You vary the share of Ge replaced by C for GeSn (zinc blende) until its lattice parameter a comes to 5.676 Å within 0.060 Å. The calculations run in VASP with PW91. Only the settings 0, 25, 50, 75 and 100 % are available for runs.

A first calculation at 75 % gives 5.389 Å. The result falls short of the target. A second run at 50 % shows the direction and gives 5.667 Å. The value is within the tolerance, and the search ends after two runs.